In this exercise, the minimum direct gap of 13 crystals that contain gallium is calculated candidate by candidate with LDA in ABINIT, until one is found at 1.779 eV within 0.100 eV. The crystal structures used here had previously been relaxed with r2SCAN.

Each candidate's mean atomic mass is known already, and the table below lists it.

| candidate | structure | mean atomic mass (u) |
|---|---|---|
| ZrGaAu | half-Heusler | 119.3 |
| Ga2InBN4 | P3m1 | 40.1 |
| Li2GaInS4 | I-42m | 40.8 |
| GaN | P4_2/mnm | 41.9 |
| GaInAsP | Pmn2_1 | 72.6 |
| GaAl3N4 | R-3m | 25.8 |
| AlGa3As3P | Cm | 61.5 |
| TiGaAu | half-Heusler | 104.9 |
| Ga3B2N5 | I-4m2 | 30.1 |
| Ga3SbAsP | Cm | 72.8 |
| GaAl3As4 | P-43m | 56.3 |
| GaN | NiAs type | 41.9 |
| Ga2InN3 | P6_3mc | 49.4 |

The choice is guided by a tendency seen in earlier results for crystals that contain gallium: a higher mean atomic mass mostly goes with a smaller minimum direct gap. For Ga2InN3, the first candidate, the minimum direct gap is found to be 0.632 eV. This is too low, so a crystal with a lower mean atomic mass is taken next: GaAl3N4, with a mean atomic mass of 25.8 u. It gives 3.751 eV. A linear estimate from the last two results places the target near a mean atomic mass of 40.7 u. The closest remaining candidate is Li2GaInS4, with 40.8 u. It yields 1.838 eV. The result matches the target of 1.779 eV within the tolerance, so this is the crystal we were looking for.